Density of TaNb5N6 (P-62m) as a function of share of Nb replaced by V

The share of Nb replaced by V at which the density of TaNb5N6 (P-62m) equals 8.9 g/cm³, to within 0.1 g/cm³, is found by calculations in UPET 0.3.1 with PET-OMAD-S. Admissible settings: 0, 20, 60, 80 and 100 %. No intermediate values can be computed.

The first run, at 80 %, gives 8.6 g/cm³.
The value lies below the target. With only one run, the direction is unknown, so 20 % is tried next. It yields 9.4 g/cm³.
A line through the last two points meets the target at about 57 %. The run at 60 %, the nearest setting, yields 8.9 g/cm³.
The tolerance is met, so no further run is needed.

For reference, the runs are tabulated here in the order in which they were carried out.

```
share replaced (%)  density (g/cm³)
80                              8.6
20                              9.4
60                              8.9
```